It is to be determined at which share of Al replaced by In the lattice parameter a of YAlN2 (P3m1) reaches 3.602 Å, within 0.010 Å. This is answered by calculations with PBEsol in GPAW. Calculations can be performed only at 0, 33.3, 66.7 and 100 %.

The search is started at 100 %, where 3.690 Å is found. The first run was made at the extreme setting of the range, and the value obtained there was too high. Only settings on one side remain, so 66.7 % is run next. It gives 3.608 Å. With this result inside the tolerance, the search is complete after two runs.